## The minimum direct gap of crystals of space group I-42d and the choice of a crystal

Calculations with mBEEF in VASP, one candidate at a time, are to find which of 9 crystals of space group I-42d has a minimum direct gap of 1.604 eV within 0.080 eV.

The following table gives, for each candidate, the volume per atom obtained in earlier calculations.

```
candidate  volume per atom (Å³)
AlCuS2                   18.484
CdZnS2                   22.603
GaAlP2                   20.430
MgSiAs2                  23.280
MgZnS2                   21.384
ZnBeS2                   16.967
AgGaS2                   21.833
CdSiAs2                  23.930
GaAlAs2                  22.923
```

The choice is guided by earlier results for crystals of space group I-42d, in which the minimum direct gap is mostly smaller where the volume per atom is larger. First, GaAlP2 is calculated, giving 2.151 eV. Since the result lies above the target, the next candidate should have a larger volume per atom. The choice is AgGaS2 (21.833 Å³), giving 1.650 eV. This crystal matches the target, and the search ends here.